To find the strain along [110] under uniaxial stress at which GaInAs2 (P-4m2) has a mean nearest-neighbour distance of 2.5595 Å (within 0.0008 Å), I did a series of PBE runs with VASP 6.6.1. The set-up only allows runs at -1.5, 0, +1.5 and +3 %, so I can't check any intermediate values.

At +3 %, the starting point, the result was 2.5651 Å.

So far the value had come out too high. As stretching a crystal usually moves its atoms apart, the sensible next step was 0 %, and that run gave 2.5541 Å.

Drawing a straight line through the last two results gives about +1.5 % for the target. The closest setting I could use was +1.5 %, and there the result was 2.5592 Å.

So +1.5 % does the job, giving 2.5592 Å against the target of 2.5595 Å, and it took three runs.